### Screening crystals of space group P3m1 by density

This search goes through 8 crystals of space group P3m1 for a density of 7.91 g/cm³, within 0.10 g/cm³. PET-MAD-S 1.6 calculations in UPET 0.3.1 treat one candidate at a time. Each candidate's mean atomic mass, known beforehand, is given below.

| candidate | mean atomic mass (u) |
|---|---|
| AlIn4BN6 | 48 |
| GaBBi2 | 125 |
| MgZn4Cd3Se8 | 78 |
| Hg6SeS5 | 120 |
| InCuAuSn | 124 |
| Sc2InN3 | 41 |
| Si2Ge5Sn | 67 |
| Ga5GePb2 | 104 |

For crystals of space group P3m1, earlier results link a higher mean atomic mass to a higher density in most cases, which helps pick the next candidate. For AlIn4BN6, the first candidate, the density comes out as 6.13 g/cm³. The last result is too low. A higher mean atomic mass points to MgZn4Cd3Se8 (78 u), which gives 5.13 g/cm³. Contrary to the guide, MgZn4Cd3Se8 moves the result away from the target. Other factors besides the mean atomic mass matter here. The search continues. Since the value is too low, GaBBi2 is tried next for its higher mean atomic mass of 125 u. It gives 7.89 g/cm³. After three runs, GaBBi2 reaches the target with 7.89 g/cm³.